Goal: a density of 2.781 g/cm³, within 0.100 g/cm³. Candidates: 13 crystals of space group P4_2/mnm that contain oxygen. Method: PBE in the unnamed plane-wave code, one candidate per run. The mean atomic mass of each candidate is already known:

```
candidate  mean atomic mass (u)
GeO2                         35
In2WO6                       57
TiO2                         27
Ti2Sn3O10                    41
ZrO2                         41
BeO                          13
WO2                          72
Fe2TeO6                      37
SiO2                         20
SnO2                         50
NbO2                         42
Ga2MoO6                      37
VO2                          28
```

Among crystals of space group P4_2/mnm that contain oxygen, earlier results link mean atomic mass and density. A higher mean atomic mass mostly means a higher density. We pick candidates on that basis.

SiO2 is calculated first. Its density is 4.133 g/cm³. Too high. Next is BeO, whose mean atomic mass is lower (13 u). The result is 2.850 g/cm³. This is the crystal we were looking for.